## Finding the biaxial strain in the (111) plane that gives NaBr (rock salt) a chosen band gap

The aim is to find the biaxial strain in the (111) plane at which NaBr (rock salt) has a band gap of 6.524 eV, within 0.010 eV. The runs use G0W0@LDA in ABINIT 10.8.3. The calculations used structures relaxed beforehand with r2SCAN. Calculations are available only at 0, +1, +2 and +3 %.

The first run is made at 0 %. The result is 6.611 eV. A result that is too high at an extreme setting leaves settings on one side only. The search therefore continued with +1 %. This run gave 6.523 eV. The value is within the tolerance of the target, so the search stopped. An interpolation between the runs places exactly 6.524 eV at about +0.99 %.